Candidate selection for a required band gap among crystals of space group Imm2

Which of 13 crystals of space group Imm2 has a band gap of 2.341 eV, within 0.050 eV? Candidates are calculated one by one, using PBE0@PBE in GPAW. The crystal structures were relaxed beforehand with r2SCAN.

The candidates and their known mean atomic masses are listed below.

```
candidate    mean atomic mass (u)
Al2GaSb2As                     74
Al2Ga3Sb4As                    83
MgZnHgTe3                     112
Al2BAsP2                       34
GaIn2AsP2                      73
B5As2P3                        30
ZnCd2SeS2                      72
ZnCd2Te2Se                    104
Cd2HgSeS2                      95
Cd2HgTe2S                     119
B3SbAs2                        51
AlIn2AsP2                      66
As3N5                          37
```

Past results for crystals of space group Imm2 suggest that a higher mean atomic mass mostly means a smaller band gap, and this is used to guide the search.

We began with As3N5, which gives 3.155 eV.

Since the value is too high, the search moves to a higher mean atomic mass and takes Al2Ga3Sb4As (83 u), which yields 1.526 eV.

From the last two results, a linear estimate puts the target at a mean atomic mass of roughly 60 u. Among those left, AlIn2AsP2 is nearest with 66 u. It yielded 2.362 eV.

This crystal fits the target, and the search stops here.